## Ta2O5 (I4/mmm): adjusting pressure to obtain a required lattice parameter c

The aim is to find the pressure at which Ta2O5 (I4/mmm) attains a lattice parameter c of 9.52 Å (tolerance 0.01 Å). Calculations with PBE in CP2K 2026.2 are used to answer this. The admissible settings are limited to 0, 1.5, 3, 4.5 and 6 GPa.

The run at 6 GPa returns 9.24 Å. At this stage the result is too low. It is known that pressure usually shortens the lattice parameters. The search therefore moves to 4.5 GPa, where the value is 9.31 Å.

From the last two runs, a linear estimate puts the target at approximately 0.0 GPa. The nearest setting that can be used is 0 GPa, which gives 9.53 Å. This meets the target within the tolerance. The search concludes after three runs.